### Which thickness of a film with (110) faces gives W (bcc) the required density of states near the Fermi level

LDA calculations in VASP 6.6.1 locate the thickness of a film with (110) faces that gives W (bcc) a density of states near the Fermi level of 0.78 states/eV per atom, within 0.01 states/eV per atom. Before these runs, PBE relaxes each crystal structure. The available runs cover 4.5, 6.8, 9 and 11.3 Å and no settings in between.

The search begins at 4.5 Å, which gives 0.98 states/eV per atom. The search opens at the extreme end of the range, and the result there is too high. That leaves settings on one side only. We run 6.8 Å next and obtain 0.94 states/eV per atom. That moves toward the target but falls short, so we continue to 11.3 Å and get 0.74 states/eV per atom. The results at 6.8 Å and 11.3 Å fall on either side of the target, so we run 9 Å in between and obtain 0.78 states/eV per atom. This lies within the tolerance around the target of 0.78 states/eV per atom, so the search stops after four runs.